Search over pressure for a target volume per atom in AuSn8Sb (C222)

The task was to find the pressure at which the volume per atom of AuSn8Sb (C222) reached 26.292 Å³, within 0.200 Å³. This was determined with r2SCAN calculations in VASP. No runs could be made outside the settings 0, 2, 4 and 8 GPa.

Run one was done at 0 GPa and gave 27.584 Å³.

It was known that pressure lowers the volume per atom. As the current value was too high, the search moved to 4 GPa, which gave 25.810 Å³.

A straight-line estimate through the last two results gave roughly 2.9 GPa. Rounded to the nearest available setting, 2 GPa, this yielded 26.597 Å³.

Although 26.292 Å³ fell between the results for 2 GPa and 4 GPa, neither was within the tolerance, and these two settings were adjacent. The closest run was 2 GPa, which gave 26.597 Å³. By linear interpolation, the target corresponded to about 2.8 GPa.

All runs from the steps above were collected in the table below, earliest first.

```
pressure (GPa)  volume per atom (Å³)
0                             27.584
4                             25.810
2                             26.597
```